**Looking through films that contain arsenic for the right ionisation energy**

Which of 14 films that contain arsenic has an ionisation energy of 5.631 eV, to within 0.100 eV? We calculate the ionisation energy for one candidate at a time, using LAK in VASP 6.6.1. Before these calculations, the crystal structures were relaxed with a different method, PBEsol. Earlier calculations provide the following values of the band gap for the candidates.

```
candidate           crystal structure                     film  band gap (eV)
B3BiSbAs(11-20)                  P3m1                    7.3 Å           0.51
AlGaSbAs(11-20)                  P3m1                    4.2 Å           1.90
GaInAs2(100)                   Pmn2_1                    8.3 Å           1.57
Al6SbAs2P3(100)                    C2                   18.0 Å           1.34
B3AsP2(110)                         –  10 Å, As at the surface           0.95
Al3In2As2P3(11-20)                R3m                    8.1 Å           1.84
Al3BiAs2(100)                   I-4m2                    8.3 Å           0.75
Cd2As2O7(110)                    C2/m                   16.4 Å           2.54
BAs(110)                  zinc blende                    6.8 Å           0.88
In3Sb2As(100)                   I-4m2                    9.1 Å           1.00
Mg2AsCl(11-20)                    R3m                    4.4 Å           2.04
BiAsO4(001)                    I4_1/a                    5.8 Å           3.34
AlGa2Sb2As(010)                  Imm2                    8.5 Å           0.99
Al3Sb2As(11-20)                  P3m1                   10.6 Å           0.97
```

For films that contain arsenic, earlier results suggest that the ionisation energy is mostly higher where the band gap is larger. This is our guide in choosing the next candidate.

We begin with B3AsP2(110), which gives an ionisation energy of 5.494 eV. The result is below the target, so the next candidate should have a larger band gap. We choose AlGa2Sb2As(010), with 0.99 eV, and get 4.843 eV. For AlGa2Sb2As(010), the result moved away from the target, not towards it. The band gap clearly does not tell the whole story, so the search goes on. We are below the target, so we go to GaInAs2(100), whose band gap is larger at 1.57 eV. This gives 5.243 eV. A straight line through the last two results puts the target at a band gap of about 2.13 eV. Of the crystals left, Mg2AsCl(11-20) comes nearest, with 2.04 eV, and it gives 5.579 eV. This is close enough, so this crystal is our answer after four runs.